The task was to determine at which biaxial strain in the (0001) plane HfS2 (CdI2 type) has a strain normal to the plane of 0.62 % to within 0.10 %. I answered it with PBE+D3(BJ) runs in GPAW. Calculations can be carried out at -3, -1.5, +1.5 and +3 % and at no other setting.

Starting point: +3 %, result −1.31 %.

So far the result is too low. It is known that a crystal that is stretched in a plane usually gets thinner across it. On that basis I continued with −1.5 %, which gave 0.56 %. The result lies within the tolerance of the target, so no further runs are needed.